Search for the pressure that gives NaLaZr2O6 (P4/mmm) a target volume per atom

The question is at which pressure the volume per atom of NaLaZr2O6 (P4/mmm) reaches 13.78 Å³, within 0.03 Å³. Calculations with PBE in Quantum ESPRESSO answer it. Only the settings 0, 2, 4 and 6 GPa are available for runs.

Run 1: 0 GPa. Result: 14.12 Å³. The last result was too high. It follows from physics that pressure lowers the volume per atom. The search accordingly proceeds to 2 GPa. The run gives 13.94 Å³. The last two results define a straight line. It meets the target near 3.8 GPa. The next run is at 4 GPa, the nearest available setting, and gives 13.78 Å³. This lies within the tolerance. The search ends after three runs.

The following table gives every run described so far. The rows follow the order in which the runs were made.

\begin{tabular}{lr}
\hline
pressure (GPa) & volume per atom (Å³) \\
\hline
0 & 14.12 \\
2 & 13.94 \\
4 & 13.78 \\
\hline
\end{tabular}